Goal: the biaxial strain in the (0001) plane where ZrSnSe4 (P-3m1)'s mean nearest-neighbour distance comes to 2.7182 Å, within 0.0020 Å. Calculations are done with r2SCAN+D3(BJ) in VASP. Runs are possible only at -2, -1, 0, +1 and +2 %.

First run: +1 %. Result: 2.7095 Å.

At this point the value is too low. The next setting follows from a known fact: stretching a crystal usually moves its atoms apart. So we take +2 %. This gives 2.7190 Å. The result is close enough to 2.7182 Å. The search ends after two runs.